I wanted to find the pressure at which Zn4PbSe5 (I4/mmm) has a lattice parameter c of 26.9331 Å, give or take 0.0300 Å, and used MACE-MPA-0 in MACE 0.3.16 to get there. For this I'm restricted to runs at 0, 1.5, 3 and 4.5 GPa.

I started at 0 GPa and got 27.2813 Å. The current value is too high. I went to 1.5 GPa because pressure usually shortens the lattice parameters, and that run returned 27.0868 Å. From a linear estimate on the last two runs, the target should be at about 2.7 GPa. I went with 3 GPa, the nearest option, and it gives 26.9218 Å. That is within the tolerance, so I stopped there.

To sum up, here is each run in the sequence I carried them out:

```
pressure (GPa)    c (Å)
0               27.2813
1.5             27.0868
3               26.9218
```